This section follows a search for the strain along [0001] under uniaxial stress that brings the volume per atom of ZnCdSe2 (P3m1) to 25.882 Å³, with a tolerance of 0.007 Å³, based on PBE+D3(BJ) runs in CP2K. Runs are available at 0, +0.5, +1 and +1.5 % and at no other settings, which means the setting in question can only be one of these.

Starting at +1.5 %, the calculation gives 25.913 Å³.

It is known that stretching a crystal usually gives it more volume. With the current value too high, this pointed the search toward +1 %, and the run there gave 25.884 Å³. This satisfies the tolerance, and the search is complete.